Search for a target volume per atom among crystals of space group P4/mmm

The aim is to find which of 11 crystals of space group P4/mmm has a volume per atom of 22.396 Å³, within 0.400 Å³. The volume per atom is calculated for one candidate at a time with MS2 in VASP 6.6.1.

Known values of the mean atomic mass for all candidates are given in the table.

```
candidate,mean atomic mass (u)
CsSnBrCl2,80.48
Ti2AlRu3,70.99
TaAl3Ni2,63.21
SrCaSn2O6,46.11
SrHf2SnO6,65.93
MnAl,40.96
TiNbPb2O6,65.12
TaMo2,124.28
Hf2SN,100.76
TiNbH4,24.13
Zr2CN,52.12
```

Previous results for crystals of space group P4/mmm show mean atomic mass and volume per atom rising together in most cases, those with a higher mean atomic mass having a larger volume per atom. This was used to direct the search. The first candidate is TiNbH4, with a calculated volume per atom of 7.439 Å³. Since the result is too low, CsSnBrCl2 is chosen next for its higher mean atomic mass of 80.48 u. Its calculated value is 36.139 Å³. From the last two results, a linear estimate gives a mean atomic mass of roughly 53.50 u. The nearest remaining candidate, Zr2CN, has 52.12 u and gives 12.474 Å³. By a straight line through the last two points, the target corresponds to a mean atomic mass of about 64.01 u. TaAl3Ni2, with 63.21 u, is the closest of the remaining crystals and gives 13.182 Å³. The result lies below the target, so Ti2AlRu3, whose mean atomic mass is higher at 70.99 u, is calculated next. It yields 13.940 Å³. Within the set of candidates, the search produced no match. According to the results and the rule governing the search, a mean atomic mass between 70.99 u and 80.48 u would be required. No untried candidate has a value in this interval. The result closest to it was 13.940 Å³, for Ti2AlRu3.